Among 11 crystals of space group I4/mmm, one with a shear modulus of 93.09 GPa within 4.00 GPa is sought. The calculations use MACE-MPA-0 in MACE 0.3.16, one candidate at a time. Earlier calculations already provide mean nearest-neighbour distance for all candidates, summarised in this table.

```
candidate,mean nearest-neighbour distance (Å)
CrN,2.05
Hf2VN3,2.16
Na5In3O4,2.27
V7Cu,2.55
V7Mn,2.55
Sr3Ca5,4.05
TaAs2,2.77
SrGa2Pd2,2.72
PtBi2,3.00
Cr4FeRu3N2,2.04
Mg4MnO5,2.14
```

Guiding the choice is a rule from earlier results for crystals of space group I4/mmm: as mean nearest-neighbour distance rises, shear modulus mostly falls.

A first calculation on SrGa2Pd2 yields 21.60 GPa. Too low. Next is Cr4FeRu3N2, whose mean nearest-neighbour distance of 2.04 Å is smaller, with a result of 127.25 GPa. Next, Na5In3O4 is chosen, since its mean nearest-neighbour distance of 2.27 Å lies nearest to the 2.26 Å given by a straight line through the last two results. It gives 29.78 GPa. Joining the last two results by a straight line gives a mean nearest-neighbour distance of about 2.12 Å. Mg4MnO5, with 2.14 Å, is nearest among those left and yields 91.65 GPa. Here the result is within the tolerance around the target 93.09 GPa, so this is the crystal sought.